Which of the crystals that contain phosphorus has the wanted minimum direct gap

We look among 8 crystals that contain phosphorus for one whose minimum direct gap is 1.0 eV, to within 0.1 eV. Each candidate is calculated separately with mBJ in VASP. The crystal structures were relaxed beforehand with PBE, a different method from the one used here.

Known beforehand, the mean atomic mass of the candidates:

| candidate | mean atomic mass (u) |
|---|---|
| NaPS3 (C2/m) | 30.0 |
| LiPS3 (C2/m) | 26.8 |
| KPS3 (C2/m) | 33.3 |
| AgPS3 (C2/m) | 47.0 |
| Li3PO4 (Pnma) | 14.5 |
| Bi4PIO4 (C2/m) | 105.8 |
| Ga3InP4 (P-43m) | 56.0 |
| PbSbPO6 (P312) | 50.7 |

For crystals that contain phosphorus, earlier results point one way: a higher mean atomic mass mostly comes with a smaller minimum direct gap. The choice of candidate follows this. LiPS3 first. Its minimum direct gap is 2.9 eV. Since that is too high, we pick a crystal with a higher mean atomic mass, namely PbSbPO6 at 50.7 u. It gives 4.1 eV. PbSbPO6 went the wrong way, against the rule of thumb. The mean atomic mass does not decide everything. We continue. Since that is too high, we pick a crystal with a higher mean atomic mass, namely Bi4PIO4 at 105.8 u. It gives 1.0 eV. That settles it. This crystal is the one looked for.